One by one, 16 crystals of space group Cmcm can be calculated with PBEsol in SIESTA 5.4.2. The question is which of them has a density of 12.77 g/cm³, within 0.30 g/cm³.

What is known in advance is the mean atomic mass of each candidate, given in the following table.

| candidate | mean atomic mass (u) |
|---|---|
| BaFe2Se3 | 81.0 |
| HfSi | 103.3 |
| BaSi | 82.7 |
| NaCoF3 | 27.8 |
| K4P3 | 35.6 |
| HfNi | 118.6 |
| K4Sb3 | 74.5 |
| BaCdSeO | 86.2 |
| SrNiO2 | 44.6 |
| YSc2N3 | 36.8 |
| MoO3 | 36.0 |
| CaSi | 34.1 |
| ZrSi | 59.7 |
| NbV2C | 51.7 |
| MgNb2O5 | 36.3 |
| TiSi | 38.0 |

The search is guided by earlier results for crystals of space group Cmcm, in which a higher mean atomic mass usually came with a higher density.

The search starts with ZrSi, whose density turns out to be 5.72 g/cm³. The result is too low. Aiming higher, we pick a candidate with a higher mean atomic mass, namely HfNi with 118.6 u, and obtain 12.59 g/cm³. This crystal meets the target, and the search stops here.